Searching crystals that contain arsenic for a target band gap

Among 12 crystals that contain arsenic, we want the one that reaches a band gap of 0.86 eV, within 0.07 eV. We compute the band gap with HSE06 in VASP, one crystal after another. We take the crystal structures as relaxed beforehand with PBE, and compute everything here on top of them.

The table gives the mean atomic mass of each candidate, which we know from the start:

```json
[
  {"candidate": "Ga2SbAs (P3m1)", "mean atomic mass (u)": 84.03},
  {"candidate": "Al3Ga2Sb2As2P (Cm)", "mean atomic mass (u)": 64.47},
  {"candidate": "Al5AsP4 (R3m)", "mean atomic mass (u)": 33.37},
  {"candidate": "Al3InAsP3 (Pmm2)", "mean atomic mass (u)": 45.45},
  {"candidate": "Al4SbAsP2 (Amm2)", "mean atomic mass (u)": 45.82},
  {"candidate": "Al2Ga3Sb2As3 (R3m)", "mean atomic mass (u)": 73.14},
  {"candidate": "BaCd2AsP (P4mm)", "mean atomic mass (u)": 93.61},
  {"candidate": "SrAgAs (P6_3/mmc)", "mean atomic mass (u)": 90.14},
  {"candidate": "AlIn3As4 (P-43m)", "mean atomic mass (u)": 83.89},
  {"candidate": "B2AsN (P3m1)", "mean atomic mass (u)": 27.64},
  {"candidate": "Al2Ga2SbAs3 (R3m)", "mean atomic mass (u)": 67.49},
  {"candidate": "Al3Ga2As5 (I-4m2)", "mean atomic mass (u)": 59.50}
]
```

Earlier results for crystals that contain arsenic show that those with a higher mean atomic mass mostly have a smaller band gap. We use that to pick which candidate to try.

We begin with Al3InAsP3 and get 2.11 eV. The result is above the target, so we go for a higher mean atomic mass. With AlIn3As4, at 83.89 u, we get 0.83 eV. Here we find it: this is the crystal we are after.